To find which of 11 iron-doped crystals had a substitution energy of 2.56 eV (tolerance 0.04 eV), I calculated the substitution energy candidate by candidate using VASP with PBE+D3(BJ). For each candidate, the distance to the site's neighbours from earlier calculations is shown in the table.

| candidate | crystal structure | defect | mean distance to neighbours (Å) |
|---|---|---|---|
| Al2SeS | P-6m2 | Fe-doped, cell of 32 atoms | 2.32 |
| W3MoS8 | Pmm2 | Fe-doped, cell of 24 atoms | 2.33 |
| NbMoSe2S2 | P-6m2 | Fe-doped, cell of 24 atoms | 2.43 |
| VWS4 | P-6m2 | Fe-doped, cell of 24 atoms | 2.32 |
| W4Se7S | P3m1 | Fe-doped, cell of 36 atoms | 2.44 |
| WMo3S8 | Pmm2 | Fe-doped, cell of 24 atoms | 2.32 |
| NbW2MoS8 | P-6m2 | Fe-doped, cell of 36 atoms | 2.32 |
| MoS2 | P6_3/mmc | Fe-doped, cell of 24 atoms | 2.32 |
| TaWS4 | P-6m2 | Fe-doped, cell of 24 atoms | 2.34 |
| WMoSe2S2 | P3m1 | Fe-doped, cell of 24 atoms | 2.39 |
| NbWSe2S2 | P3m1 | Fe-doped, cell of 24 atoms | 2.41 |

Among iron-doped crystals, earlier results showed distance to the site's neighbours and substitution energy mostly moving in opposite directions: a larger distance to the site's neighbours usually meant a lower substitution energy. This guided the choice. The search began with Fe-doped W3MoS8, for which I got 2.69 eV. The result was above the target, so the next candidate needed a larger distance to the site's neighbours. I chose Fe-doped TaWS4 (2.34 Å), which gave 2.59 eV. The result was within the tolerance, so the search among the crystals ended here after two runs.